For 11 crystals that contain cadmium, the aim was to find one with a maximum zone-centre phonon frequency without LO shift of 463 cm⁻¹, within 10 cm⁻¹. The maximum zone-centre phonon frequency without LO shift was obtained one candidate at a time, with PBEsol in Quantum ESPRESSO 7.5. Below, each candidate is given with its mean atomic mass, which was known in advance.

| candidate | mean atomic mass (u) |
|---|---|
| RbCdF3 (cubic perovskite) | 51.0 |
| Cd2PI (R3m) | 95.7 |
| CdHgS2 (P3m1) | 94.3 |
| SrCd (CsCl type) | 100.0 |
| Ca3CdO4 (Cmmm) | 37.1 |
| ZnCd3SeS3 (R3m) | 72.2 |
| InCdSbSe (R3m) | 107.0 |
| Cd4Te2SeS (R3m) | 102.0 |
| ZrCdO3 (cubic perovskite) | 50.3 |
| ZnCd2SeS2 (Imm2) | 72.2 |
| CdHg2Se3 (Imm2) | 125.1 |

Earlier results for crystals that contain cadmium show that those with a higher mean atomic mass mostly have a lower maximum zone-centre phonon frequency without LO shift, and this was used to guide the choice of candidates. First, CdHgS2 was calculated, with a result of 290 cm⁻¹. Too low, so the search moved to a lower mean atomic mass, choosing RbCdF3 at 51.0 u. It gave 411 cm⁻¹. To bring the result up, Ca3CdO4 was taken next, as its mean atomic mass of 37.1 u is lower. It gave 468 cm⁻¹. The target is met by Ca3CdO4, which gave 468 cm⁻¹. The search took three runs.